## Search over pressure for a chosen lattice parameter a of Al3BN4 (Pm)

For Al3BN4 (Pm) we search for the pressure that gives a lattice parameter a of 4.767 Å within 0.003 Å. Each run is a PBE calculation in VASP. Runs are possible only at 0, 2, 4, 6 and 8 GPa.

At 8 GPa the result is 4.752 Å.

The value so far is too low. Since pressure usually shortens the lattice parameters, the next setting to try is 4 GPa, which gives 4.779 Å.

A linear estimate from the last two runs points to about 5.8 GPa. We run at the closest available setting, 6 GPa, and get 4.765 Å.

The result lies within the tolerance, and we stop the search at this point.